**The strain along [11-20] under uniaxial stress at which GaN (wurtzite) reaches a target uniaxial stress**

At which strain along [11-20] under uniaxial stress does GaN (wurtzite) have a uniaxial stress of 1.21 GPa, within 0.30 GPa? We answer this question with Stillinger-Weber calculations in LAMMPS. Our runs are limited to the settings -1, -0.5, +0.5 and +1 %.

The search starts at -0.5 %, where the result is -1.40 GPa. The current value is too low, and more stretching needs more tensile stress. The next setting is therefore +0.5 %. It returns 1.41 GPa. Since the value is within the tolerance, the search ends.